Among 12 sheets that contain sulfur, I looked for one with an electron affinity of 5.164 eV to within 0.050 eV, running LDA in Quantum ESPRESSO on one candidate after the other. These runs start from structures that had already been relaxed with PBE+D3(BJ).

Earlier calculations already provide the band gap of all candidates:

| candidate | form | band gap (eV) |
|---|---|---|
| PtSnSe2S2 | 2 layers | 0.4 |
| GaS | single layer | 2.4 |
| Mo2SeS3 | 2 layers | 1.2 |
| MoS2 | single layer | 1.8 |
| Bi2Se2S | 2 layers | 0.4 |
| SnS2 | parallel, S over Sn | 1.1 |
| ZrSeS | turned 180°, S over S | 0.5 |
| InS | parallel, S over a hollow | 1.2 |
| W2Se3S | 2 layers | 1.3 |
| Sb2S3 | 2 layers | 1.1 |
| ZrHf2S6 | single layer | 1.0 |
| ZrHf3Se4S4 | 2 layers | 0.4 |

Earlier results for sheets that contain sulfur show that those with a larger band gap mostly have a smaller electron affinity. That guides the choice of the next candidate. First up is Sb2S3. Its electron affinity comes out at 4.478 eV. The last result lies below the target. Going to a smaller band gap, the choice is PtSnSe2S2 with 0.4 eV, giving 5.132 eV. That is within the tolerance, so this crystal is the one being looked for.